We search 10 crystals of space group I2_12_12_1 for one with a lattice parameter c of 11.56 Å, within 0.06 Å. Each candidate is calculated in turn with PET-OMat-S+D3(BJ) in UPET 0.3.1. The known mean atomic mass of each candidate is given in the following table.

| candidate | mean atomic mass (u) |
|---|---|
| GaAgTeS | 84 |
| CdAsP | 73 |
| ScAgTeS | 78 |
| InAgTeS | 96 |
| AlAgSeS | 61 |
| ZnCdSeS | 72 |
| AlGaBiSb | 107 |
| ZnGeSeC | 57 |
| MgZnSeS | 50 |
| GaAgSeS | 72 |

The choice is guided by a trend seen in earlier results for crystals of space group I2_12_12_1: a higher mean atomic mass mostly means a larger lattice parameter c.

1. We start with GaAgSeS, which gives 10.68 Å.
2. The result is below the target. Next is GaAgTeS, with a higher mean atomic mass of 84 u, which gives 11.18 Å.
3. Linear estimation from the last two results points to a mean atomic mass of about 93 u. Next is InAgTeS, closest at 96 u, giving 11.98 Å.

To sum up the search: to reach 11.56 Å, the wanted crystal would need a mean atomic mass somewhere between 84 u and 96 u. This follows from the rule we used and from the results we already have. Among the candidates not yet tried, none has a mean atomic mass in that range, so we end the search here. The best we reached was 11.18 Å, for GaAgTeS.